# Matching a desired mean nearest-neighbour distance within a set of crystals that contain arsenic

The question here is which of 14 crystals that contain arsenic has a mean nearest-neighbour distance of 2.1710 Å, within 0.0300 Å. The mean nearest-neighbour distance is calculated with LDA in SIESTA, one candidate at a time. The following table gives the known mean atomic mass for every candidate.

```
candidate          mean atomic mass (u)
BaAu2AsP (I4mm)                   127.4
Ga4In2AsP5 (Cm)                    61.5
In4As3P (Amm2)                     89.4
NbSb2AsO10 (Amm2)                  40.8
Al3In2As3P2 (R3m)                  59.7
ScTaIn2As2 (F222)                 100.9
Ga3AsN2 (Imm2)                     52.0
Al2BiAs (P-4m2)                    84.5
BaMg2As2 (P-3m1)                   67.2
GaInAsN (Pm)                       68.4
Cd2Sn2AsP3 (C2)                    78.8
Al4GaAs5 (Imm2)                    55.2
AlGa3SbAs3 (P3m1)                  72.8
Al2Ga2As3P (Pm)                    56.1
```

The choice is guided by a trend seen in earlier results for crystals that contain arsenic: a higher mean atomic mass mostly comes with a larger mean nearest-neighbour distance.

We begin with NbSb2AsO10, which gives 1.8450 Å.

This is too low, so we turn to a crystal with a higher mean atomic mass: GaInAsN, with 68.4 u. It gives 2.1527 Å.

This is the crystal that was sought, so the search ends here.